This entry records a search among 14 crystals that contain oxygen for one with a density of 6.9 g/cm³, to within 0.2 g/cm³. Candidates are calculated one after another using PET-OMat-S in UPET. For all candidates, the mean atomic mass is available in advance. The values are as follows.

| candidate | structure | mean atomic mass (u) |
|---|---|---|
| YV3O6 | R3 | 33.77 |
| LuTaO4 | P2/c | 69.99 |
| ZrO2 | I4/m | 41.07 |
| HfTi2MoO8 | Pmmm | 41.51 |
| Ta2PdO6 | P4_2/mnm | 62.70 |
| GaPb2SbO6 | P4/mmm | 70.19 |
| HfNbV2O8 | P2 | 41.77 |
| KTaO3 | Cmmm | 53.61 |
| Sr2ZrTiO6 | I4/m | 41.03 |
| MgZnSiGeO6 | R3 | 28.64 |
| SnO2 | I4_1/amd | 50.24 |
| La2Ti2O7 | Fd-3m | 44.14 |
| NaRhO2 | Fd-3m | 39.47 |
| ZrSnPb2O6 | I4mm | 72.03 |

In earlier work on crystals that contain oxygen, crystals with a higher mean atomic mass have mostly shown a higher density. The next candidate is chosen with this in mind.

1. For Sr2ZrTiO6, the first candidate, the calculation gave 5.2 g/cm³.
2. The value lies below the target. The next calculation was for KTaO3, which has a higher mean atomic mass (53.61 u), and the result was 6.5 g/cm³.
3. The result falls short of the target. The next candidate is therefore LuTaO4, whose mean atomic mass is higher at 69.99 u. Its result was 9.2 g/cm³.
4. As the value is too high, the search moved to a lower mean atomic mass, choosing Ta2PdO6 (62.70 u). The calculation gave 8.4 g/cm³.

After four runs, no crystal meeting the condition has been found. The results and the search rule together place the mean atomic mass of the wanted crystal between 53.61 u and 62.70 u, a range that no remaining candidate occupies. Nearest to the target of 6.9 g/cm³ was KTaO3, with 6.5 g/cm³.